Choice of biaxial strain in the (001) plane for a target volume per atom of SiGe2 (C2/m)

The volume per atom of SiGe2 (C2/m) should reach 21.736 Å³, within 0.020 Å³. The biaxial strain in the (001) plane needed for this is found by PET-MAD-S 1.6 calculations in UPET 0.3.1. Calculations are available only at -0.5, 0, +0.5 and +1 %.

A first run at 0 % gives 21.864 Å³. Because stretching a crystal usually gives it more volume, a value that is too high points to the next setting, -0.5 %. It gives 21.722 Å³. The result meets the target of 21.736 Å³ within tolerance, so the search stops here, after two runs.